A target maximum atomic spin moment among crystals of space group I4/mmm that contain fluorine

We have 9 crystals of space group I4/mmm that contain fluorine and want one with a maximum atomic spin moment of 3.52 μB, give or take 0.10 μB. The maximum atomic spin moment is obtained from PBEsol calculations in GPAW 26.7.0, for one candidate after another.

For reference, the table below lists the mean nearest-neighbour distance of every candidate, taken from earlier calculations.

```
candidate  mean nearest-neighbour distance (Å)
Rb3CrF6                                  2.145
Na2MnF4                                  2.089
K2CoF4                                   2.184
CuF                                      2.150
K2MnF4                                   2.227
Rb2MnF4                                  2.295
Rb3RuF6                                  2.199
Rb3MnF6                                  2.187
Cs2MnF4                                  2.378
```

Among crystals of space group I4/mmm that contain fluorine, a larger mean nearest-neighbour distance has mostly gone together with a larger maximum atomic spin moment in earlier results, and we use this to choose.

The search begins with K2MnF4, which gives 4.44 μB. That is too high, so next we take a crystal with a smaller mean nearest-neighbour distance: Rb3MnF6, whose mean nearest-neighbour distance is 2.187 Å. It gives 3.59 μB. This is the crystal we were looking for, and the search ends here.